To find the biaxial strain in the (001) plane at which CsPbI3 (P4/mbm) attains a minimum direct gap of 1.265 eV, within 0.020 eV, we performed a series of r2SCAN calculations with VASP. The structures entering the calculations were taken from an earlier relaxation with PBEsol. Since runs are possible only at -4.5, -3, -1.5 and 0 %, the answer is restricted to these values.

An initial calculation at -1.5 % yields 1.591 eV. The result lies above the target. Because one run alone does not indicate the direction of change, we carried out a second calculation at 0 %, which yields 1.710 eV.

A straight line through the last two results reaches the target at about -5.6 %. The nearest available setting is -4.5 %, which gives 1.271 eV. This value lies within the tolerance, so the search was complete after three runs.